The question for RbW2O6 (Fd-3m) is this: at which biaxial strain in the (001) plane does its volume per atom come to 14.980 Å³, within 0.030 Å³? Calculations with PET-OMAD-S in UPET will tell us. In answering this, we are restricted to the settings at which a run can be made, namely -1.6, -0.8, 0, +0.8 and +1.6 %.

Our first run is made at 0 % and returns 15.307 Å³.
We know that stretching a crystal usually gives it more volume. With the current value too high, this points us toward -0.8 %, and the run there gives 15.149 Å³.
The straight line through the two most recent runs crosses the target at about -1.66 %. Taking the closest available setting, -1.6 %, we find 14.988 Å³.
Since this is within the tolerance of the target, the search ends at this point.